Which of 13 crystals of three elements has a transverse speed of sound of 5.845 km/s, within 0.100 km/s? The transverse speed of sound is calculated for one candidate at a time with PET-OMat-S in UPET.

The search is guided by the mean atomic mass, which is known for each candidate and listed here.

| candidate | structure | mean atomic mass (u) |
|---|---|---|
| InFe2Pb | Imm2 | 108 |
| KPd2As2 | P4/mmm | 80 |
| Si8GeSn3 | P1 | 54 |
| W3Mo5N8 | P-3m1 | 71 |
| Zn5HgS6 | P3m1 | 60 |
| CoIr3Si4 | Pm | 93 |
| Ru3OsP8 | C2/m | 62 |
| Ni2BC | C2/m | 35 |
| TiCu2Ag | I-4m2 | 71 |
| Mg2HgTe3 | I-4m2 | 105 |
| TiAlAg2 | Cmcm | 73 |
| Sc5AlN6 | C2/m | 28 |
| Si5GeSn2 | Amm2 | 56 |

Earlier results for crystals of three elements show that those with a higher mean atomic mass mostly have a lower transverse speed of sound. The next candidate is chosen with this in mind.

The search begins with Mg2HgTe3, which gives 1.530 km/s.

To bring the value up, the next candidate should have a lower mean atomic mass. The choice is Sc5AlN6, at 28 u, which gives 5.863 km/s.

This value matches 5.845 km/s within the tolerance, so this crystal is the one that was looked for.